Candidate by candidate, PBE calculations in VASP test 12 crystals of two elements for a density within 0.2 g/cm³ of 6.3 g/cm³. We already know the mean atomic mass for all candidates. Here are the values.

```
candidate,structure,mean atomic mass (u)
Tb4S,I4/mmm,133.56
Zr3O2,P-3m1,61.13
B3C,P-6m2,11.11
Sr4Bi,Im-3m,111.89
NaPr,Cm,81.95
Sn3Te,I4/mmm,120.93
Ba3H8,Fm-3m,38.19
RuW3,I4/mmm,163.15
ZrH5,P-3m1,16.04
In2Sb,Pnnm,117.13
NaSe3,Cu3Au type,64.98
Si3B,Fm-3m,23.77
```

The search draws on a trend in earlier results for crystals of two elements. Those with a higher mean atomic mass mostly show a higher density. The first candidate is Sr4Bi, and its density comes out at 3.7 g/cm³. To raise the value, we try Tb4S, with a mean atomic mass of 133.56 u, which is higher. It returns 6.4 g/cm³. That matches the target of 6.3 g/cm³, and the search ends after two runs.